To find which of 12 crystals that contain silicon has a volume per atom of 13.5 Å³ within 0.5 Å³, I calculated the volume per atom for one candidate at a time with PBEsol in VASP. The table below gives the known mean atomic mass of each candidate.

```
candidate          mean atomic mass (u)
Ru2SiC (P2_1)                      60.6
ZrVSi4 (P2/c)                      42.4
HfSiO4 (I4_1/amd)                  45.1
Pt2Si (P6_3/mmc)                  139.4
Ni7PdSi8 (Cm)                      46.4
W3SiC4 (P-43m)                     78.5
Si4GeC3 (Amm2)                     27.6
SiGe5 (Imm2)                       65.2
TaV3Si3Ge (Pmm2)                   61.3
Si2Sn2Pb (R3m)                    100.2
ZrHfNi2Si4 (Pm)                    62.4
Ti2SiSnO8 (Pmmm)                   30.9
```

A rule of thumb from earlier work on crystals that contain silicon: where the mean atomic mass is higher, the volume per atom is mostly larger. This guides the choice here.

1. For Si4GeC3, the first one tried, the volume per atom is 12.5 Å³.
2. Too low. A higher mean atomic mass should help, so Ti2SiSnO8 is next, with a mean atomic mass of 30.9 u, and it gives 10.3 Å³.
3. The result for Ti2SiSnO8 moved away from the target. The mean atomic mass is a guide here, not the whole story. We are below the target, so I chose Ni7PdSi8, which has a higher mean atomic mass (46.4 u). The calculation gives 12.2 Å³.
4. Drawing a straight line through the last two points, the target sits near a mean atomic mass of 57.0 u. The closest remaining crystal is Ru2SiC, at 60.6 u, which gives 11.9 Å³.
5. Contrary to the rule of thumb, Ru2SiC ends up further from the target, so other things besides the mean atomic mass matter. We are below the target, so I chose SiGe5, which has a higher mean atomic mass (65.2 u). The calculation gives 22.2 Å³.
6. That is too high, so the next candidate should have a lower mean atomic mass: TaV3Si3Ge, with 61.3 u. It gives 13.7 Å³.

So this crystal is the one, found after six runs.